Using r2SCAN in VASP, we look for the strain along [010] under uniaxial stress at which TaNbO4 (Pmmm) reaches a transverse strain of -0.50 %, allowing a deviation of 0.06 %. It is worth keeping in mind that the runs are limited to a fixed set of settings, namely -2.4, -1.2, +1.2 and +2.4 %.

At +1.2 %, the starting point, the result is -0.26 %.

Our current result is too high. We know from physics that a crystal that is stretched in one direction usually shrinks across it. This points to +2.4 % as the next setting, and the calculation gives -0.47 %.

This agrees with the target within the tolerance, which concludes the search.